**The band gap of Al3AgAs2Te2 (P-4m2) as a function of share of As replaced by P**

We seek the share of As replaced by P that brings the band gap of Al3AgAs2Te2 (P-4m2) to 0.915 eV. The tolerance is 0.020 eV. Calculations use r2SCAN in the unnamed code. Calculations are available only at 0, 25, 50, 75 and 100 %.

We start at 50 %. This gives 0.984 eV. Too high so far. With one run, the way is unclear. We test 75 %, which gives 0.922 eV. This is within the tolerance of the target, so the search stops.